## Search over the share of Sc replaced by Y for a desired lattice parameter c of Sc2InN3 (P4/mmm)

This search looks for the share of Sc replaced by Y that brings the lattice parameter c of Sc2InN3 (P4/mmm) to 14.33 Å, with a tolerance of 0.02 Å, using r2SCAN+rVV10 calculations run in the unnamed plane-wave code. Only the settings 0, 12.5, 62.5, 87.5 and 100 % were available for the runs.

At 100 %, the starting point, the result is 14.39 Å. Since the value from the first run is too high and that run already used the end of the range, every remaining candidate lies on one side. The next candidate, 87.5 %, gives 14.33 Å. The result is close enough to the target of 14.33 Å, and the search stops after two runs.